I want to find, among 10 films that contain oxygen, one with an electron affinity of 3.3 eV within 0.1 eV. Each candidate is calculated separately with PBE in GPAW 26.7.0.

The table below shows the band gap for every candidate, taken from earlier calculations.

| candidate | crystal structure | film | band gap (eV) |
|---|---|---|---|
| SiGeO4(010) | Cmmm | 15.5 Å | 2.0 |
| HfTiO4(100) | I-4m2 | 5.9 Å | 2.6 |
| KClO3(100) | Pnma | 13.8 Å | 5.3 |
| KNa2AuO2(001) | Pnnm | 5.9 Å | 0.9 |
| Sr2ZrSnO6(100) | I4/m | 11.6 Å | 2.7 |
| MgO(100) | P4_2/mnm | 11.1 Å | 3.0 |
| TaVO5(010) | P2_1/m | 9.4 Å | 1.1 |
| ZrSiO4(001) | I4_1/a | 5.3 Å | 4.0 |
| MgZn2HgO4(11-20) | P3m1 | 8.4 Å | 0.8 |
| MgZnCdO3(001) | – | 9 Å, Cd at the surface | 0.2 |

In earlier results for films that contain oxygen, the electron affinity is mostly smaller when the band gap is larger. This tells me which candidate to try.

For SiGeO4(010), my first candidate, I obtain 5.6 eV.

To bring the value down I need a larger band gap, so I calculate ZrSiO4(001) (4.0 eV) and find 3.3 eV.

This is the crystal I was looking for, found after two runs.